## Searching crystals of space group F-43m that contain sulfur for a target longitudinal speed of sound

We want to find, among 9 crystals of space group F-43m that contain sulfur, one with a longitudinal speed of sound of 5.15 km/s give or take 0.08 km/s. Each candidate is calculated in turn using UPET with PET-OMat-S.

To guide the choice, here is the known mean atomic mass of each candidate.

| candidate | mean atomic mass (u) |
|---|---|
| CaZnCr4S8 | 40.71 |
| NiCuRh4S8 | 56.45 |
| Nb4FeS8 | 52.61 |
| AlW4S8 | 78.37 |
| Cr4GeS8 | 41.31 |
| Ta4FeS8 | 79.70 |
| CaMgCo4S8 | 39.76 |
| Cr4AlS8 | 37.80 |
| MoTeS | 85.20 |

The search draws on a trend seen in earlier results for crystals of space group F-43m that contain sulfur: a higher mean atomic mass mostly comes with a lower longitudinal speed of sound. We start with Cr4AlS8, which gives 6.13 km/s. That is too high, so we move to a crystal with a higher mean atomic mass: NiCuRh4S8, at 56.45 u. It gives 5.20 km/s. Since the value is within the tolerance, this is the crystal the search was meant to find.